**Selection by volume per atom among crystals of space group Cmcm**

Target for this search: a volume per atom of 9.8 Å³, within 0.6 Å³, among 12 crystals of space group Cmcm. The candidates are calculated one by one with MACE-MPA-0 in MACE.

The following table gives the known mean atomic mass of each candidate.

| candidate | mean atomic mass (u) |
|---|---|
| BaCoSO | 61 |
| Pt3Si2 | 128 |
| LaFe2AsN | 68 |
| Ca4SbPO | 47 |
| Ti2NbN3 | 38 |
| CeGdCuO4 | 61 |
| NiCu2Sn | 76 |
| Cr4O5 | 32 |
| RbInSe | 93 |
| Ba2SrO3 | 68 |
| YGeSn | 93 |
| Al4O5 | 21 |

Previous results for crystals of space group Cmcm point to a common tendency, namely that a higher mean atomic mass mostly accompanies a larger volume per atom. This informs the choice. Starting with CeGdCuO4, the result was 13.2 Å³. The value lies above the target. The next calculation was for Ca4SbPO, which has a lower mean atomic mass (47 u), and the result was 24.3 Å³. The rule of thumb did not hold for Ca4SbPO, whose result lies further from the target. The mean atomic mass alone is not decisive, so the search proceeds. As the value is too high, the search moved to a lower mean atomic mass, choosing Al4O5 (21 u). The calculation gave 9.9 Å³. With a result of 9.9 Å³, Al4O5 lies within the tolerance. In total, three runs were needed.